Which of 9 crystals that contain oxygen has a volume per atom of 11.5 Å³, within 0.3 Å³? The volume per atom is computed one candidate at a time with PET-OMat-S in UPET 0.3.1.

Each candidate's mean atomic mass is known in advance:

| candidate | structure | mean atomic mass (u) |
|---|---|---|
| Zn3SnO4 | P3m1 | 47.36 |
| Li2Ta3MnO8 | R3m | 52.83 |
| InAgSO | P3m1 | 67.69 |
| Ti2TaNbO8 | Pmmm | 41.47 |
| Si2GeO6 | C222 | 24.98 |
| BaBiO3 | cubic perovskite | 78.86 |
| LiMnO2 | R-3m | 23.47 |
| CaPt4O8 | R-3m | 72.95 |
| LiMnRhO4 | Imma | 32.68 |

Going by past results for crystals that contain oxygen, those with a higher mean atomic mass mostly show a larger volume per atom, and the candidate is chosen accordingly.

The first candidate is InAgSO, with a volume per atom of 20.2 Å³. Above the target. A lower mean atomic mass is tried with LiMnO2 (23.47 u), which gives 9.5 Å³. Linear estimate: the target sits at a mean atomic mass near 31.74 u. Of the remaining candidates, LiMnRhO4 (32.68 u) is closest, giving 10.7 Å³. Joining the last two results by a straight line, the target falls at a mean atomic mass of about 38.82 u. Next is Ti2TaNbO8, at 41.47 u: 11.5 Å³. It matches 11.5 Å³, which ends the search after four runs.